At what pressure does the band gap of LiGaTe2 (I-42d) reach 1.644 eV, within 0.004 eV? Calculations with LDA in GPAW are used to answer this. Calculations are available only at 0, 0.5, 1 and 2 GPa.

The first run, at 2 GPa, gives 1.554 eV. The value from the first run, at the end of the range, is too low. The search therefore continues on the one remaining side with 1 GPa, which yields 1.597 eV. A linear estimate from the last two runs places the target near -0.09 GPa. The closest setting that can be run is 0 GPa, and it gives 1.644 eV. This meets the target: 0 GPa, with 1.644 eV.

All runs from this section are summarized below in chronological order.

| pressure (GPa) | band gap (eV) |
|---|---|
| 2 | 1.554 |
| 1 | 1.597 |
| 0 | 1.644 |